For ZnSiO3 (Imm2), we need the biaxial strain in the (010) plane at which its in-plane stress comes to -12.319 GPa within 1.000 GPa. We find it with PBEsol runs in VASP. Any run has to use one of -2, -1, +1 and +2 %.

Starting at +1 %, the calculation yields 5.095 GPa. It is known that more stretching needs more tensile stress. As the current value is too high, the search moves to -2 % and obtains -11.892 GPa. Since this falls within the tolerance, no further run is needed.